A mean nearest-neighbour distance of 1.986 Å, within 0.020 Å, is the target of this search among 13 crystals of space group P3m1 that contain carbon. For each candidate, the mean nearest-neighbour distance is obtained from a separate optB88-vdW calculation in SIESTA. The mean atomic mass of each candidate is already known and is listed in the following table.

```
candidate	mean atomic mass (u)
TiHgCO	69
Ti2Ta3Nb3C4	80
SnPbCO	88
GeSn4C3	73
HfSiC2	58
Si3SnC4	31
Si3GeC4	26
Ge2Sn3C	86
Si3C	24
HfNbW4C6	90
In2CO	64
Si3PbC4	42
Si3Sn4C	71
```

In earlier results for crystals of space group P3m1 that contain carbon, the mean nearest-neighbour distance is mostly larger when the mean atomic mass is higher. The selection of candidates is based on this. As the first candidate, Si3SnC4 is calculated, and its mean nearest-neighbour distance comes out as 1.930 Å. A higher mean atomic mass is sought in the next candidate because the last result lies below the target. This leads to Si3PbC4, with 42 u, which gives 1.937 Å. This result is below the target, so a crystal with a higher mean atomic mass is taken next: HfSiC2, whose mean atomic mass is 58 u. It gives 1.974 Å. The search ends here, since this crystal reaches the target of 1.986 Å within the tolerance after three runs.